This section finds the biaxial strain in its plane giving GaInSe2 (single layer) a film height of 5.06 Å, within 0.01 Å, using PBEsol calculations in VASP 6.6.1. Calculations are available only at 0, +1, +2 and +4 %.

The first run, at +2 %, gives 5.02 Å. The value is below the target, and the direction of change is not yet known. A second run at +4 % gives 4.94 Å. Fitting a straight line to the last two results puts the target near +1.0 %. The run at +1 %, the closest available setting, gives 5.06 Å. This value meets the target within the tolerance, and the search is finished after three runs.

Table of runs, in the order performed:

| strain (%) | height (Å) |
|---|---|
| 2 | 5.02 |
| 4 | 4.94 |
| 1 | 5.06 |